Objective: the biaxial strain in the (110) plane at which AlN (zinc blende) has a maximum zone-centre phonon frequency without LO shift of 674 cm⁻¹, to within 2 cm⁻¹. Method: PBE as implemented in Quantum ESPRESSO. Calculations are available only at the following settings: -1.6, -0.8, 0, +0.8 and +1.6 %.

At 0 %, the initial calculation yields 642 cm⁻¹.

The value falls short of the target, and the direction of change is not yet known. A run at +1.6 % gives 627 cm⁻¹.

The result moved further from the target, so the setting is reversed to -0.8 %, yielding 658 cm⁻¹.

A linear fit to the two most recent results places the target near -2.04 %. At -1.6 %, the nearest setting available, the result is 674 cm⁻¹.

As this is within tolerance of the target value, no further runs are needed.